Which of the yttrium-doped crystals that contain oxygen has the maximum gap near the Fermi level we need

The question for this entry: which of 12 yttrium-doped crystals that contain oxygen has a maximum gap near the Fermi level of 2.6 eV, within 0.1 eV? We calculate the maximum gap near the Fermi level with PBEsol in Quantum ESPRESSO 7.5, one candidate at a time.

The following table collects the distance to the site's neighbours of the candidates from earlier calculations.

| candidate | crystal structure | defect | mean distance to neighbours (Å) |
|---|---|---|---|
| ZrHfO4 | P-4m2 | Y-doped, cell of 24 atoms | 2.2653 |
| SnO2 | P4_2/mnm | Y-doped, cell of 24 atoms | 2.2046 |
| KLaO2 | R-3m | Y-doped, cell of 28 atoms | 2.3192 |
| MgZn2O3 | P3m1 | Y-doped, cell of 36 atoms | 2.1492 |
| HfSnO4 | Cmmm | Y-doped, −0.8% biaxial strain in the (010) plane, cell of 24 atoms | 2.1871 |
| Sr2ZrHfO6 | I4/m | Y-doped, cell of 30 atoms | 2.5996 |
| MgZnCd2O4 | Pm | Y-doped, cell of 32 atoms | 2.1369 |
| SrCrO4 | P2_1/c | Y-doped, cell of 24 atoms | 2.4776 |
| ZrHf3O8 | Pmm2 | Y-doped, cell of 24 atoms | 2.2427 |
| ZnO | zinc blende | Y-doped, cell of 32 atoms | 2.1310 |
| HfO2 | P2_1/c | Y-doped, cell of 24 atoms | 2.2603 |
| Zr3HfO8 | P-4m2 | Y-doped, cell of 48 atoms | 2.2453 |

For yttrium-doped crystals that contain oxygen, earlier results show a maximum gap near the Fermi level that is mostly larger where the distance to the site's neighbours is larger. We let this guide which candidate to try. We begin with Y-doped Sr2ZrHfO6 and obtain 4.1 eV. Above target, so we go to Y-doped SrCrO4, whose distance to the site's neighbours is smaller at 2.4776 Å. Result: 2.5 eV. That meets the target of 2.6 eV within the tolerance, and the search stops here.